The task is to find the pressure that brings the product of resistivity and mean free path of CoPtO2 (R-3m) to 19.22 ×10⁻¹⁶ Ω m², within 0.05 ×10⁻¹⁶ Ω m². Each run is a calculation with PBEsol in VASP 6.6.1. The calculations are limited to the settings 0, 1.5, 3, 4.5 and 6 GPa.

We begin at 0 GPa. The result is 19.92 ×10⁻¹⁶ Ω m². The first setting lies at the end of the range. Its value is too high. So the search continues on the one side that is left, with 1.5 GPa. This gives 19.79 ×10⁻¹⁶ Ω m². We are closer, but still short of the target. We push on to 3 GPa and get 19.62 ×10⁻¹⁶ Ω m².

A straight line through the last two runs reaches the target at about 6.5 GPa. The nearest available setting is 6 GPa. It gives 19.08 ×10⁻¹⁶ Ω m². The target is enclosed by the runs at 3 GPa and 6 GPa. A run at 4.5 GPa, inside this range, gives 19.32 ×10⁻¹⁶ Ω m². We cannot hit 19.22 ×10⁻¹⁶ Ω m² with any available setting. The two neighbours 4.5 GPa and 6 GPa bracket it, but both fall outside the tolerance. The closer one is 4.5 GPa, which gives 19.32 ×10⁻¹⁶ Ω m². By linear interpolation, the target corresponds to about 5.1 GPa.